Out of 12 crystals of space group R3m, we want one whose effective hole mass comes to 0.167 mₑ, with a tolerance of 0.040 mₑ. The effective hole mass is computed with LDA in SIESTA, one candidate after another. From earlier calculations we already know the minimum direct gap of every candidate. The values are collected here:

\begin{tabular}{lr}
\hline
candidate & minimum direct gap (eV) \\
\hline
AlBiO3 & 2.5 \\
ZnSe & 1.4 \\
ZnInPTe & 0.5 \\
Al4GaN5 & 3.6 \\
Mg5Se2S3 & 2.7 \\
InBiSe3 & 0.8 \\
CdPbSe2 & 1.6 \\
Sc2Te2Se & 1.0 \\
Al3B2As3P2 & 0.6 \\
AlIn4P5 & 1.0 \\
Zn3AlInO6 & 1.6 \\
Ga2In3AsP4 & 0.5 \\
\hline
\end{tabular}

We can use a trend from earlier results here. For crystals of space group R3m, those with a larger minimum direct gap mostly also have a larger effective hole mass.

1. For Mg5Se2S3, the first crystal we try, the result is 0.729 mₑ.
2. The value is above the target, so we go to a smaller minimum direct gap. ZnSe, with 1.4 eV, gives 0.236 mₑ.
3. To bring the result down, we choose Sc2Te2Se, whose minimum direct gap of 1.0 eV is smaller. Its result is 0.230 mₑ.
4. Since the result is too high, the next candidate should have a smaller minimum direct gap. We take InBiSe3 (0.8 eV) and get 0.323 mₑ.
5. The result for InBiSe3 breaks the rule of thumb, a reminder that the minimum direct gap is not the only factor. The search continues. We are above the target. The next crystal, ZnInPTe, has a smaller minimum direct gap (0.5 eV) and gives 0.147 mₑ.

This is the crystal we were looking for, so the search stops here.